This section describes a search among 15 crystals that contain silicon for a band gap of 7.2 eV, allowing 0.2 eV. Candidates are calculated one at a time with HSEsol in the unnamed code. Before these calculations, the structures were relaxed with a different method, PBE. As a guide, the following table lists the known mean atomic mass of each candidate.

```
candidate       structure  mean atomic mass (u)
Ca3SiSe              P3m1                  45.5
Al4Ga4Si3GeO20         P1                  27.0
Zr2HfTiSi4O16          C2                  32.4
SiO2               C222_1                  20.0
TiSiC2                 Cm                  25.0
Ru2SiGe              P2_1                  75.7
Mg2SiSnN4              Pm                  31.4
MgZnSi2O6              R3                  24.2
TiSiO4               Cmmm                  23.3
SiC                P6_3mc                  20.0
Sr3SiSe              P3m1                  74.0
SiGeO4            P-42_1m                  27.5
Si5Sn2C                Cm                  48.7
ZrTiSi2O8             I-4                  26.9
SnSiO4            P-42_1m                  35.1
```

Earlier results for crystals that contain silicon show that those with a higher mean atomic mass mostly have a smaller band gap. We use this to guide the choice among the candidates. Our first calculation is for SiGeO4, and the result is 4.5 eV. Too low. Following the rule of thumb, we move to a lower mean atomic mass and calculate SiO2 (20.0 u), which gives 7.3 eV. With this value inside the tolerance, the search is complete after two runs, and this crystal is the one sought.